The search concerns GeSnO4 (single layer): which share of O replaced by Se gives a lattice parameter b of 5.3862 Å, within 0.0500 Å? It is carried out with PBE in SIESTA 5.4.2. Calculations are possible at 0, 25, 62.5 and 87.5 % and at no other setting.

First, 87.5 % is tried, giving 6.4335 Å. An extreme setting was used first and produced a result above the target. Only one side of the range is left to search. 25 % gave 5.5993 Å. A linear estimate from the last two runs puts the target near 9 %. The closest setting available is 0 %, which gives 5.3657 Å. The target is reached within the tolerance, and the search is stopped.